### Screening of crystals that contain magnesium for a given formation energy

Among 12 crystals that contain magnesium, a crystal with a formation energy of −1.151 eV/atom, within 0.080 eV/atom, is sought. Candidates are calculated one after another with r2SCAN+rVV10, using the unnamed plane-wave code.

The following table gives, for each candidate, the mean nearest-neighbour distance taken from earlier calculations.

```json
[
  {"candidate": "MgZn4S5", "structure": "I-4m2", "mean nearest-neighbour distance (Å)": 2.3400},
  {"candidate": "MgZn2Cd3O6", "structure": "P31m", "mean nearest-neighbour distance (Å)": 2.0115},
  {"candidate": "MgZnSn2O4", "structure": "P4mm", "mean nearest-neighbour distance (Å)": 2.0498},
  {"candidate": "MgHfO3", "structure": "R3c", "mean nearest-neighbour distance (Å)": 2.0297},
  {"candidate": "MgCdTe2", "structure": "Cm", "mean nearest-neighbour distance (Å)": 2.7945},
  {"candidate": "Li2MgNb2O7", "structure": "I4/mmm", "mean nearest-neighbour distance (Å)": 2.0098},
  {"candidate": "MgGe5O6", "structure": "Pmm2", "mean nearest-neighbour distance (Å)": 1.9514},
  {"candidate": "MgSnS2", "structure": "P4/nmm", "mean nearest-neighbour distance (Å)": 2.5821},
  {"candidate": "MgVO3", "structure": "Cmcm", "mean nearest-neighbour distance (Å)": 1.8207},
  {"candidate": "MgMnW2O8", "structure": "P2", "mean nearest-neighbour distance (Å)": 1.8762},
  {"candidate": "MgGa3Ni4", "structure": "R-3m", "mean nearest-neighbour distance (Å)": 2.4427},
  {"candidate": "Mg2Zn3CdSe3S3", "structure": "P31m", "mean nearest-neighbour distance (Å)": 2.4284}
]
```

In earlier results for crystals that contain magnesium, the formation energies and mean nearest-neighbour distances mostly rise together: a larger mean nearest-neighbour distance goes with a higher formation energy. The search draws on this.

Beginning with MgMnW2O8, the calculation yields a formation energy of −2.521 eV/atom.

To bring the result up, a candidate with a larger mean nearest-neighbour distance is needed. The next calculation is for MgZn4S5, with a mean nearest-neighbour distance of 2.3400 Å, and gives −1.154 eV/atom.

With this result inside the tolerance, the search identifies this crystal as the one sought.